### Adjusting strain along [010] under uniaxial stress to reach a target density in AlGa3O6 (Cm)

For AlGa3O6 (Cm), the strain along [010] under uniaxial stress is varied until the density comes to 5.33 g/cm³ within 0.01 g/cm³, with each run calculated by PET-OMat-S+D3(BJ) in UPET. For now, the runs are limited to the settings -2, -1, 0, +1 and +2 %.

The search begins at 0 %, which gives 5.31 g/cm³. At present the value is too low. Physics tells us that stretching a crystal usually lowers its density, so -2 % comes next. Its result is 5.36 g/cm³.

Using a straight line through the two latest results gives about -0.8 %, and the run at -1 %, the nearest setting, gives 5.33 g/cm³. With this result inside the tolerance, no further runs are needed.